At which biaxial strain in the (0001) plane does the minimum optical phonon frequency of MgSiN2 (R3m) reach 218.5 cm⁻¹, within 3.0 cm⁻¹? We answer this with PET-OMat-S+D3(BJ) calculations in UPET. Only a fixed set of settings can be used. These are -3, -1.5, 0, +1.5 and +3 %.

At 0 %, the first run gives 201.6 cm⁻¹. This is too low. One run does not show which way to go, so we try -1.5 %. It gives 186.0 cm⁻¹. Fit a straight line to the last two points. It predicts the target at about +1.6 %. So we try +1.5 %, which gives 218.4 cm⁻¹. It is within the tolerance. So three runs were enough to reach the target.

The following table collects the runs described above. The first run made is at the top.

```
strain (%)  min. optical phonon at Γ (cm⁻¹)
0                                     201.6
-1.5                                  186.0
1.5                                   218.4
```